**Finding a target elastic constant C44 among crystals that contain nickel**

Among 10 crystals that contain nickel, one with an elastic constant C44 of 37.87 GPa, within 3.00 GPa, is sought. Calculations use LDA in CP2K 2026.2, for one candidate at a time. The following table lists the formation energy of the candidates. All values come from earlier calculations.

| candidate | formation energy (eV/atom) |
|---|---|
| Ni3Ge (Cu3Au type) | −0.3103 |
| NiTe2 (Pa-3) | −0.1184 |
| NiSe (rock salt) | −0.1195 |
| ZnNiSn2 (P-3m1) | −0.1065 |
| NiO (R-3m) | −0.7949 |
| TiNiSi (half-Heusler) | −0.8240 |
| NiGe2 (fluorite) | −0.1314 |
| Ni2Sn (P6_3/mmc) | −0.0888 |
| Al2Ni (antifluorite) | −0.4545 |
| Al2GaNi2 (P3m1) | −0.5964 |

For crystals that contain nickel, a higher formation energy mostly goes with a lower elastic constant C44. The search uses this trend to pick candidates.

The search begins with NiSe, which gives an elastic constant C44 of 75.19 GPa. This is too high. So a crystal with a higher formation energy is next: Ni2Sn, with a formation energy of −0.0888 eV/atom. It gives 32.72 GPa. Since the result is too low, NiTe2 comes next. Its formation energy of −0.1184 eV/atom is lower. The calculation gives 38.75 GPa. The crystal matches the target within the tolerance. The search ends.